The question here is at which pressure the lattice parameter a of NbCoO4 (Cmmm) reaches 6.26 Å, within 0.01 Å. We answer it with WC calculations in Quantum ESPRESSO 7.5. Runs can only be done at the following settings: 0, 5, 10 and 15 GPa.

We start at 0 GPa and get 6.34 Å. Given that pressure usually shortens the lattice parameters, and with the last value too high, the search moves on to 5 GPa. That run gives 6.30 Å. A linear estimate from the last two runs gives about 10.0 GPa. The nearest setting we can use is 10 GPa, and it gives 6.26 Å. The target of 6.26 Å is met within the tolerance, and the search ends here.